# Matching a target density within crystals that contain cobalt

Question: which of 10 crystals that contain cobalt reaches a density of 9.0 g/cm³, within 0.4 g/cm³? I answer it one calculation at a time, with MACE-MPA-0 in MACE.

Each candidate with its known mean atomic mass:

| candidate | structure | mean atomic mass (u) |
|---|---|---|
| CoW3 | Fm-3m | 153 |
| LiCoF4 | P2_1/c | 24 |
| TiCo4W | P-6m2 | 78 |
| Co2Ir | CdI2 type | 103 |
| Al10CoMo | R-3 | 35 |
| Cr2AlCo | F-43m | 47 |
| LuCo3B2 | P6/mmm | 62 |
| GaCo6PdN2 | P4/mmm | 56 |
| TiCoSi2Ge2 | R3m | 51 |
| Al2Co3Ni2Cu3 | Pm | 54 |

Earlier results for crystals that contain cobalt show that those with a higher mean atomic mass mostly have a higher density. I use this to choose candidates.

1. I begin with Co2Ir and get a density of 13.8 g/cm³.
2. Too high. Moving to a lower mean atomic mass, the next choice is GaCo6PdN2 (56 u), which yields 8.8 g/cm³.

This is the crystal I was looking for.